We determine at what pressure the volume per atom of Pb6SeS5 (C2/m) comes to 26.63 Å³ within a tolerance of 0.08 Å³. The calculations are carried out with r2SCAN in VASP. Within the present set of calculations, the setting can take only the values 0, 1, 2 and 4 GPa, and values in between are not accessible.

Starting at 0 GPa, we obtain 27.13 Å³.

As the current result is too high and pressure lowers the volume per atom, the search continues on the side this indicates, with 1 GPa. That run gives 26.67 Å³.

The target of 26.63 Å³ is thus met within the tolerance, which concludes the search.